## The biaxial strain in the (0001) plane that gives SnS2 (CdI2 type) a chosen minimum direct gap

At what biaxial strain in the (0001) plane does the minimum direct gap of SnS2 (CdI2 type) come to 2.01 eV, within a tolerance of 0.03 eV? Calculations with HSEsol in VASP 6.6.1 are used to find out. The geometries are taken from an earlier relaxation carried out with PBE+D3(BJ). For this question the available runs cover -2, -1, 0, +1 and +2 % only.

At -2 %, the starting point, the calculation yields 2.68 eV. Too high at the extreme setting, so the next run moves inward. At 0 % the result is 2.57 eV. That moved toward the target without reaching it. Going further, to +2 %, gives 2.02 eV. This result lies within the tolerance, and the search ends.